Our target is a density of 10.461 g/cm³ for Hf3Nb3C4 (P3m1), with a tolerance of 0.020 g/cm³. The setting we vary is the pressure, and each run uses r2SCAN in VASP. The available settings are 0, 2.5, 5 and 7.5 GPa. Calculations at any other setting cannot be requested.

At 0 GPa, the first calculation gives 10.047 g/cm³.
The current value is too low. Since pressure raises the density, the next setting has to lie on the side that corrects this, which is 5 GPa. It gives 10.322 g/cm³.
From a straight line through the last two points, the target should lie near 7.5 GPa. The nearest setting we can use is 7.5 GPa, and it gives 10.452 g/cm³.
That is close enough to 10.461 g/cm³ to fall within the tolerance, and the search stops after three runs.